**PtSnS4 (P3m1): biaxial strain in the (0001) plane required for a given band gap**

We look for the biaxial strain in the (0001) plane at which PtSnS4 (P3m1) has a band gap of 0.62 eV, within 0.01 eV. The runs use LDA in GPAW. The set of settings for which results can be obtained is limited to -0.8, 0, +0.8 and +1.6 %.

The search begins at 0 %, where the value is 0.55 eV. The value is too low, and the direction is not yet known. A second run at +0.8 % gives 0.48 eV. Fitting a straight line to the last two runs gives roughly −0.80 %. The closest setting is −0.8 %, where the value is 0.62 eV. With 0.62 eV at −0.8 %, the condition is fulfilled after three runs.